**Finding the pressure that gives NaLiNbO2 (P3m1) a prescribed lattice parameter a**

For NaLiNbO2 (P3m1), the lattice parameter a depends on the pressure. The aim is to find the setting that gives 2.9581 Å within a tolerance of 0.0040 Å, and MACE-MPA-0 calculations in MACE are used for this. It is assumed that runs are possible at 0, 2.5, 5, 7.5 and 10 GPa and at no other settings.

A starting value of 2.9806 Å is obtained at 0 GPa. The next setting is fixed by the observation that pressure usually shortens the lattice parameters. As the present value is too high, the run is made at 2.5 GPa. It gives 2.9582 Å. The result agrees with the target within the tolerance, so the search is stopped after two runs.